# Picking one of the crystals that contain tungsten by its formation energy

Here is our question. Which of 11 crystals that contain tungsten has a formation energy of −2.2650 eV/atom, within 0.0900 eV/atom? We calculate the formation energy for one candidate at a time, using WC in SIESTA. Here is a table of the mean nearest-neighbour distance for all candidates. The values come from earlier calculations.

```
candidate,structure,mean nearest-neighbour distance (Å)
WMoN2,P-3m1,2.17
Ta2W2C3N,Fmm2,2.20
NbAlWC,P6_3mc,2.30
ZrWSiN,R3m,2.28
TaWN,P3m1,2.14
TaWTe3Se,Pm,2.72
NbWO5,Pmmm,1.92
VWO5,I4mm,1.81
VRu2WO8,Cmmm,1.93
NbWMo2,P2/m,2.74
NbW,Cmmm,2.78
```

Earlier results for crystals that contain tungsten show a trend. Those with a larger mean nearest-neighbour distance mostly have a higher formation energy. We use this to guide our choice.

First we calculate ZrWSiN. The result is −0.6455 eV/atom. This result is too high. So we pick a crystal with a smaller mean nearest-neighbour distance. We choose VWO5, whose mean nearest-neighbour distance is 1.81 Å. It gives −2.2243 eV/atom. This is the crystal we were looking for. The search stops here.